We want the biaxial strain in the (10-10) plane that brings the volume per atom of ZnSe (wurtzite) to 21.92 Å³, allowing 0.06 Å³ either way. Calculations with PET-OMAD-S in UPET 0.3.1 settle this. The settings we can compute are limited to -2.4, -1.2, 0, +1.2 and +2.4 %.

The first run, at 0 %, gives 22.37 Å³.

So far the result is too high. We know that stretching a crystal usually gives it more volume, and that points the search toward -2.4 %. The run with -2.4 % gave 21.76 Å³.

The runs at -2.4 % and 0 % fall on either side of the target, so we go to -1.2 % in between and obtain 22.06 Å³.

This one does not resolve. The target, 21.92 Å³, falls between the results for the neighbouring settings -2.4 % and -1.2 %, and both are outside the tolerance. -1.2 % is the closer of the two, giving 22.06 Å³. A straight-line estimate places the target at about -1.8 %.